Locating a wanted maximum zone-centre phonon frequency without LO shift among crystals of two elements

The search covers 12 crystals of two elements and seeks a maximum zone-centre phonon frequency without LO shift of 221.6 cm⁻¹, within 10.0 cm⁻¹, using r2SCAN in GPAW for one candidate after another. For each candidate, the mean nearest-neighbour distance is already known from earlier calculations:

\begin{tabular}{lr}
\hline
candidate & mean nearest-neighbour distance (Å) \\
\hline
CsCl (rock salt) & 3.50 \\
CdSe (wurtzite) & 2.65 \\
YAg (CsCl type) & 3.14 \\
YAg (Cmcm) & 3.02 \\
YIn (CsCl type) & 3.24 \\
InC (rock salt) & 2.39 \\
NiSe (NiAs type) & 2.49 \\
Al2Ni (CdI2 type) & 2.46 \\
SrB6 (Pm-3m) & 1.90 \\
TiAl3 (Cmmm) & 2.73 \\
BaS (NiAs type) & 3.23 \\
Zr2Cd (I4/mmm) & 3.08 \\
\hline
\end{tabular}

For crystals of two elements, earlier results link a larger mean nearest-neighbour distance to a lower maximum zone-centre phonon frequency without LO shift in most cases. The choice of the next candidate follows this trend. The search starts with YIn, whose maximum zone-centre phonon frequency without LO shift comes out at 131.1 cm⁻¹. That is too low, so the next candidate has a smaller mean nearest-neighbour distance: YAg (CsCl type), with a mean nearest-neighbour distance of 3.14 Å. It gives 121.4 cm⁻¹. The result for YAg (CsCl type) moves away from the target, against the rule of thumb, so the mean nearest-neighbour distance does not settle the matter alone. Since the value lies below the target, the search picks YAg (Cmcm), whose mean nearest-neighbour distance of 3.02 Å is smaller. It gives 146.7 cm⁻¹. The last two results, joined by a straight line, point to a mean nearest-neighbour distance of about 2.66 Å. CdSe (2.65 Å) lies nearest and gives 185.2 cm⁻¹. A straight line through the last two results puts the target at a mean nearest-neighbour distance of about 2.30 Å. Among the remaining candidates, InC comes nearest (2.39 Å) and gives 354.9 cm⁻¹. A linear estimate from the last two results places the target near a mean nearest-neighbour distance of 2.59 Å. The closest candidate left is NiSe, at 2.49 Å, which yields 215.1 cm⁻¹. This matches the target of 221.6 cm⁻¹, and the search ends after six runs.